# Finding the biaxial strain in the (100) plane that gives TiSiO4 (C2) a chosen band gap

For TiSiO4 (C2), a band gap of 3.48 eV is targeted, with a tolerance of 0.01 eV. The biaxial strain in the (100) plane is varied, and each setting is calculated with PBE in VASP. The available runs cover the settings 0, +0.5, +1 and +1.5 %. No other setting can be run.

The initial setting is 0 %. It gives 3.54 eV. The first run was made at an extreme setting. Its result was too high. This left only the settings on one side as candidates. The next choice was +0.5 %, which gave 3.50 eV. The direction was correct, but the step was too short. At +1.5 %, the result is 3.42 eV. The target lies between the results at +0.5 % and +1.5 %. The next run is therefore at +1 %, between the two. It gives 3.48 eV. This result lies within the tolerance, so the search ends here.